# Finding the pressure that gives Ga2CdS4 (I-4) a chosen maximum zone-centre phonon frequency without LO shift

The aim is to find the pressure at which Ga2CdS4 (I-4) has a maximum zone-centre phonon frequency without LO shift of 379.4 cm⁻¹, within 2.0 cm⁻¹. The runs use PET-OMAD-S in UPET. The possible settings are 0, 1.5, 3 and 6 GPa. Values between them were not calculated.

A first calculation at 1.5 GPa yields 367.4 cm⁻¹.

The value is too low. With only one run, the direction is unclear. A run at 3 GPa gives 378.9 cm⁻¹.

This is close enough to the target. The search took two runs in all.